The task is to find, among 10 crystals that contain indium, a crystal with a transverse speed of sound of 2.73 km/s, give or take 0.09 km/s. Calculations with PBEsol, carried out in VASP, are made for one candidate after another.

Each candidate's volume per atom is available from earlier calculations, and the table that follows sets these values side by side.

| candidate | volume per atom (Å³) |
|---|---|
| InCdAsTe (R3m) | 31.09 |
| YScInN3 (Imm2) | 12.72 |
| Ga3InP4 (P-43m) | 21.35 |
| InNiBi (half-Heusler) | 21.26 |
| AlIn5P6 (Pmm2) | 24.47 |
| Al2GaIn2P5 (Cm) | 22.21 |
| GaIn2Sb3 (P3m1) | 32.63 |
| LiInC (half-Heusler) | 12.79 |
| YSc2InN4 (P2/m) | 12.32 |
| InN (wurtzite) | 15.50 |

Earlier results for crystals that contain indium show that those with a larger volume per atom mostly have a lower transverse speed of sound. This trend guides the choice of which candidate to try next. The search begins with YSc2InN4, which yields 4.61 km/s. Because the last value is too high, the next candidate should have a larger volume per atom. AlIn5P6, at 24.47 Å³, is chosen and yields 2.78 km/s. This crystal is therefore the one the search was looking for.